### A search among crystals that contain calcium for a given bulk modulus

To identify which of 12 crystals that contain calcium has a bulk modulus of 142.80 GPa, within 5.00 GPa, candidates are calculated singly with SevenNet-0 in SevenNet. The formation energy of each candidate is known from earlier calculations and is listed below.

```
candidate      structure  formation energy (eV/atom)
CaZn6CdS8          P-42m                      −0.889
SrCaMg2O8            P-1                      −1.750
SrCaNb2O6         P4/mmm                      −2.734
SrCa6Ge           P4/mmm                      −0.116
Sr2Ca2Bi2O          Imm2                      −1.503
Ca6GeSnO2         P4/mmm                      −1.632
BaCaHf2O6         P4/mmm                      −3.355
CaCdSn2O6             R3                      −1.898
CaAgAs             P-62m                      −0.780
Ca2PbF6            P-3m1                      −3.375
BaCaSn2O6          Fm-3m                      −2.160
Ba2SrCaCu4Bi4       C2/m                      −0.547
```

Earlier results for crystals that contain calcium show that a higher formation energy mostly comes with a lower bulk modulus. This trend guides the choice of candidates.

Candidate 1 is CaAgAs, and the result is 53.79 GPa.

Since the value falls short of the target, a crystal with a lower formation energy is chosen next. This is SrCaNb2O6, at −2.734 eV/atom, which gives 178.58 GPa.

A linear estimate based on the last two results points to a formation energy of about −2.174 eV/atom, and BaCaSn2O6, the nearest remaining candidate at −2.160 eV/atom, yields 139.57 GPa.

The search ends here, since this crystal meets the target within the tolerance.